# Matching a wanted electron affinity with one of the films with (010) faces that contain antimony

The task: among 13 films with (010) faces that contain antimony, find one with an electron affinity of 3.2 eV, within 0.1 eV. Each candidate takes a PBEsol calculation in VASP, run one after another. Here is the band gap of each candidate, as found in earlier calculations.

```
candidate         crystal structure    film  band gap (eV)
Al3SbPN(010)                     Cm   3.6 Å          1.696
AlIn2Sb2As(010)                Imm2  19.9 Å          0.348
Al2InSbAs2(010)                Imm2   4.2 Å          0.966
Ga3Sb2As(010)                  Imm2  12.7 Å          0.299
Ga4InSb2As3(010)                 Cm   8.4 Å          0.797
Ga3InSbAs3(010)                  Cm   6.3 Å          0.156
SbPO4(010)                   P2_1/m  18.2 Å          3.578
Ga4Sb3As(010)                    Cm   4.3 Å          1.024
In2SbAs(010)                     Cm  20.1 Å          0.305
SrCaCd4Sb4(010)                C2/m   4.7 Å          1.304
In3SbP2(010)                   Imm2  12.9 Å          0.475
In3Sb2P(010)                   Imm2  20.1 Å          0.162
Al4Sb2AsP(010)                   Cm   6.2 Å          0.000
```

Earlier results show a rule for films with (010) faces that contain antimony: if the band gap is larger, the electron affinity is mostly smaller. The choice follows this rule.

1. Candidate one is In3Sb2P(010), and its electron affinity is 4.4 eV.
2. Too high. We pick a crystal with a larger band gap, Al3SbPN(010) (1.696 eV), and get 3.9 eV.
3. The result is above the target, so we move to a larger band gap. The crystal SbPO4(010), at 3.578 eV, gives 3.2 eV.

So this is the crystal we wanted, found after three runs.